## Screening crystals of space group P6/mmm for a target density

The aim is to find which of 11 crystals of space group P6/mmm has a density of 5.73 g/cm³, within 0.10 g/cm³. The density is calculated with PBE in the unnamed code, one candidate at a time. The following table lists the candidates together with their known mean atomic mass.

```json
[
  {"candidate": "BeSe5", "mean atomic mass (u)": 67},
  {"candidate": "Zr4Si3", "mean atomic mass (u)": 64},
  {"candidate": "Sn3Te2O", "mean atomic mass (u)": 105},
  {"candidate": "Al3Ag4", "mean atomic mass (u)": 73},
  {"candidate": "InSe", "mean atomic mass (u)": 97},
  {"candidate": "NaTi2", "mean atomic mass (u)": 40},
  {"candidate": "TaNb2N3", "mean atomic mass (u)": 68},
  {"candidate": "RbTaAs2", "mean atomic mass (u)": 104},
  {"candidate": "SbP5", "mean atomic mass (u)": 46},
  {"candidate": "HfSi2B2", "mean atomic mass (u)": 51},
  {"candidate": "Y", "mean atomic mass (u)": 89}
]
```

Earlier results for crystals of space group P6/mmm show that those with a higher mean atomic mass mostly have a higher density. This trend guides the choice of the next candidate.

We begin with BeSe5, for which the calculation gives 3.37 g/cm³. As the result falls short of the target, we turn to a crystal with a higher mean atomic mass, namely InSe (97 u), which yields 5.72 g/cm³. InSe meets the target of 5.73 g/cm³ with 5.72 g/cm³, after two runs.